# Finding the pressure at which Pb3SeO6 (Cmcm) reaches a target band gap

To locate the pressure at which Pb3SeO6 (Cmcm) attains a band gap of 1.71 eV within 0.02 eV, we performed LDA calculations in VASP at several settings. The crystal structures were taken from an earlier relaxation with r2SCAN+rVV10. Runs are available at 0, 1.5, 3 and 6 GPa and at no other setting.

We begin at 0 GPa, where the calculation yields 1.97 eV. With the first run placed at the outermost setting and its result above the target, every remaining candidate lies on one side. The next step is 1.5 GPa, and it gives 1.83 eV.

A linear estimate based on the two latest runs puts the target near 2.8 GPa. Running at 3 GPa, the nearest available setting, we obtain 1.70 eV. The target of 1.71 eV is thus met within the tolerance, which concludes the search.